Calculations with PET-MAD-S 1.6 (UPET) were run on one candidate after the other to find which of 11 crystals of space group Cmmm has a maximum zone-centre phonon frequency without LO shift of 123.25 cm⁻¹, with a tolerance of 20.00 cm⁻¹.

The mean nearest-neighbour distance of each candidate, known from earlier calculations, is listed in the following table.

\begin{tabular}{lr}
\hline
candidate & mean nearest-neighbour distance (Å) \\
\hline
Hf3MoN4 & 2.2279 \\
CaCdF4 & 2.2298 \\
AgAsF4 & 2.0989 \\
HfTiC2 & 2.1840 \\
InTl2Cl3 & 3.3049 \\
AgSbF4 & 2.2255 \\
ZrSiO4 & 1.8450 \\
Sc3AlN4 & 2.1633 \\
AgBiF4 & 2.2865 \\
Mg3PbF8 & 2.1277 \\
SrCd2S3 & 2.6387 \\
\hline
\end{tabular}

In earlier results for crystals of space group Cmmm, a larger mean nearest-neighbour distance usually came with a lower maximum zone-centre phonon frequency without LO shift. Candidates were selected with this in mind. For Mg3PbF8, the first candidate, the result is 468.87 cm⁻¹. The value lies above the target. The search therefore moves to SrCd2S3, whose mean nearest-neighbour distance of 2.6387 Å is larger, and obtains 304.20 cm⁻¹. A straight line through the last two results puts the target at a mean nearest-neighbour distance of about 3.2002 Å. Of the remaining candidates, InTl2Cl3 comes nearest (3.3049 Å) and gives 129.01 cm⁻¹. The search thus ends with this crystal, which meets the target within the tolerance.